## The biaxial strain in the (0001) plane at which MgZnO2 (P3m1) reaches the wanted mean nearest-neighbour distance

We looked for the biaxial strain in the (0001) plane that brings the mean nearest-neighbour distance of MgZnO2 (P3m1) to 1.9773 Å, with a tolerance of 0.0010 Å, using PBEsol in Quantum ESPRESSO. The runs were limited to -1.5, -0.75, 0, +0.75 and +1.5 %, so no other settings were available to us.

At 0 %, the result is 1.9718 Å. Since stretching a crystal usually moves its atoms apart and our value was too low, it made sense to try +1.5 % next. That run gave 1.9820 Å.

Following a straight line through the two latest points, the target should be at roughly +0.81 %. At +0.75 %, the closest setting available, we get 1.9767 Å. That lies within the tolerance of the target, so no more runs are needed.

The table that follows gives each of these runs in the order they were performed.

```
strain (%)  mean nearest-neighbour distance (Å)
0                                        1.9718
1.5                                      1.9820
0.75                                     1.9767
```